The aim is to find the share of Se replaced by Te at which Hf2Sn2Se5S3 (Pm) has a formation energy of -0.73 eV/atom, to within 0.01 eV/atom. Each run uses PBE+D3(BJ) in VASP 6.6.1. Runs can be performed at 0, 20, 60, 80 and 100 % and at no other settings.

Run one is made at 80 % and gives -0.70 eV/atom. This is too high, and one run does not show which direction to take. A second run at 20 % gives -0.84 eV/atom. A straight line through the last two runs reaches the target at about 67 %. The nearest available setting is 60 %, which gives -0.73 eV/atom. The search ends here, after three runs. The result is within the tolerance.

For reference, the runs are tabulated below in the sequence in which they were carried out.

\begin{tabular}{lr}
\hline
share replaced (\%) & formation energy (eV/atom) \\
\hline
80 & -0.70 \\
20 & -0.84 \\
60 & -0.73 \\
\hline
\end{tabular}